The task is to identify which of 15 crystals that contain iron reaches a longitudinal speed of sound of 6.135 km/s within 0.100 km/s. Calculations with PBEsol in VASP treat one candidate at a time.

The mean atomic mass of each candidate is already known and is listed below.

```
candidate          structure  mean atomic mass (u)
FeNiPd2               P4/mmm                    82
SrMgFeH6               F-43m                    19
SrFeO3      cubic perovskite                    38
V2CrFe                P4/mmm                    52
FePdAs2Se2              P2_1                    78
FePbO2                P4/mmm                    74
BaFeO3      cubic perovskite                    48
ScFe2            cubic Laves                    52
Fe6CoPt               P4/mmm                    74
BaFe2As2              I4/mmm                    80
TiGaFeCo               F-43m                    58
FeW3                   Fm-3m                   152
MnFePdSi               F-43m                    61
FeCo                 WC type                    57
FeNi2Pt                 Pmma                    92
```

Among crystals that contain iron, a higher mean atomic mass mostly goes with a smaller value of longitudinal speed of sound, according to earlier results. The search makes use of this.

For Fe6CoPt, the first candidate, the calculation gives 5.691 km/s.

Because the result is too low, TiGaFeCo is calculated next. Its mean atomic mass of 58 u is lower, and it yields 6.817 km/s.

The result lies above the target. The search therefore moves to MnFePdSi, whose mean atomic mass is higher at 61 u, and obtains 6.093 km/s.

This is the crystal that was looked for, and the search ends.